We ask at which strain along [001] under uniaxial stress the density of SiGeSn2O8 (Cmmm) reaches 6.20 g/cm³, within 0.01 g/cm³, and answer this with PBEsol calculations in Quantum ESPRESSO. Calculations are available only at the following settings: -2.4, -1.2, 0, +1.2 and +2.4 %.

The first run, at 0 %, gives 6.23 g/cm³.

The current value is too high, and the physics offers a clear guide here: stretching a crystal usually lowers its density. Following this, the search turns to +1.2 %, where the value is 6.21 g/cm³.

That result is close enough to the target, so no further runs are needed. In total the search took two runs.